Goal: the strain along [1-100] under uniaxial stress that brings the transverse strain of Ta2N (P-31m) to −0.4 %, within 0.1 %. Each run is a calculation with PET-MAD-S 1.6 in UPET 0.3.1. The calculations can be set up at -2.4, -1.2, +1.2 and +2.4 %, and at no other settings.

At −2.4 % the result is 0.8 %.

So far the result is too high. It is known that a crystal that is stretched in one direction usually shrinks across it. That points to −1.2 % as the next setting, and it gives 0.4 %.

From the last two runs, a linear estimate gives +1.2 %. The closest setting available is +1.2 %, and it gives −0.4 %.

The result is within the tolerance, so no further runs are needed. The search took three runs in total.